# Finding a target Young's modulus in crystals that contain lithium

We search 11 crystals that contain lithium for one with a Young's modulus of 81.43 GPa, within 5.00 GPa. Each candidate is calculated separately with MACE-MPA-0 in MACE. We already have the mean nearest-neighbour distance of every candidate from earlier calculations. The table shows them.

```
candidate   structure  mean nearest-neighbour distance (Å)
Li3GaIn2O6       C2/m                                 2.09
Sr4LiMg          I422                                 3.61
Li4ZnGeO4        C2/m                                 1.91
KLiBi2O6           R3                                 2.18
LiIn4Cu          I422                                 2.85
LiTi4CuAg2       P4mm                                 2.75
LiAlPb2O6       P-31m                                 2.04
Na2LiTlTe3     P4/mmm                                 3.08
Li2Mg3Au        P-3m1                                 2.80
Li2TaAsO6        P4/m                                 1.98
Li4SiGeO6          Cm                                 1.77
```

Earlier results show a trend for crystals that contain lithium. A larger mean nearest-neighbour distance usually comes with a lower Young's modulus. We choose candidates with this in mind.

The search begins with Li2Mg3Au. The result is 61.91 GPa.

That falls short. A smaller mean nearest-neighbour distance should help, so we take LiTi4CuAg2 with 2.75 Å. It yields 79.25 GPa.

That matches 81.43 GPa. The search ends after two runs.